For 11 crystals of space group Cmmm that contain molybdenum, the aim is to find one with a Debye temperature of 403 K (tolerance 10 K). The Debye temperature was obtained one candidate at a time, using MACE-MPA-0 in MACE 0.3.16. Values of mean atomic mass are known in advance for all candidates and are shown below.

| candidate | mean atomic mass (u) |
|---|---|
| TaMoO4 | 56.8 |
| TiMo | 71.9 |
| AlMo | 61.5 |
| WMo | 139.9 |
| WMoO6 | 47.0 |
| MoTe2O9 | 41.3 |
| Co2WMo | 99.4 |
| NbAl6Mo | 43.8 |
| TaMo | 138.4 |
| AgMo | 101.9 |
| W3MoSi8 | 72.7 |

Among crystals of space group Cmmm that contain molybdenum, Debye temperature mostly falls as mean atomic mass rises according to earlier results. This trend was used to pick the next candidate.

For NbAl6Mo, taken as the first candidate, 590 K is obtained.

This is too high, so a crystal with a higher mean atomic mass is taken next: Co2WMo, with a mean atomic mass of 99.4 u. It gives 404 K.

The result lies within tolerance, so this is the crystal being searched for.